Here is how I found the biaxial strain in the (100) plane at which GaAl3N4 (I-42m) has a volume per atom of 10.2 Å³, to within 0.1 Å³. All runs were done with SevenNet-0+D3(BJ) in SevenNet. Runs are possible only at -4.5, -3, -1.5 and 0 %, so that is the set of settings to choose from.

The first run, at −3 %, gave 10.4 Å³. The value so far was too high, and since stretching a crystal usually gives it more volume, the next setting had to lie on the side that corrects this. I chose −4.5 %, which gave 10.2 Å³. Since this lies within the tolerance, the search was complete after two runs.